Using UPET with PET-OMAD-S, we look for the strain along [100] under uniaxial stress at which the density of TiNbN2 (C2/m) comes to 7.097 g/cm³, to within 0.004 g/cm³. Sampling is restricted to -1.6, -0.8, 0, +0.8 and +1.6 %, with nothing in between.

The search begins at 0 %, with a result of 7.057 g/cm³. The value so far is too low. Since stretching a crystal usually lowers its density, the next run moves to −1.6 %, which gives 7.098 g/cm³. That meets the target of 7.097 g/cm³: −1.6 %, with 7.098 g/cm³, after two runs. Exactly 7.097 g/cm³ would correspond, by interpolation, to about −1.561 %.